**Matching a wanted formation energy across crystals of space group P-6m2**

The task: find one of 8 crystals of space group P-6m2 whose formation energy is -0.61 eV/atom, within 0.05 eV/atom. We calculate candidates one by one with SevenNet-0+D3(BJ) in SevenNet 0.13.0.

Earlier work gives us the mean nearest-neighbour distance for all candidates. The table collects them.

```
candidate  mean nearest-neighbour distance (Å)
KCdCO3F                                 1.7741
KCdHCO3                                 1.6689
In2SeS                                  2.5976
Al2SeS                                  2.3737
Lu4P2O3                                 2.3487
LiBiO2                                  2.2703
Ga2CuAgO4                               1.9658
WMoSe4                                  2.5353
```

For crystals of space group P-6m2, earlier results link the two properties: when the mean nearest-neighbour distance is larger, the formation energy is mostly higher. We choose candidates with this in mind.

1. First we calculate LiBiO2. We get -1.46 eV/atom.
2. The result lies below the target. The next candidate needs a larger mean nearest-neighbour distance. We take In2SeS (2.5976 Å) and get -0.55 eV/atom.
3. We draw a straight line through the last two points. It predicts the target near a mean nearest-neighbour distance of 2.5760 Å. The closest remaining candidate is WMoSe4 (2.5353 Å). Its result is -0.70 eV/atom.

The search ends here without a match. The results so far and the search rule place the wanted mean nearest-neighbour distance between 2.5353 Å and 2.5976 Å. No untried candidate falls in that range. The closest result is that of In2SeS, with -0.55 eV/atom.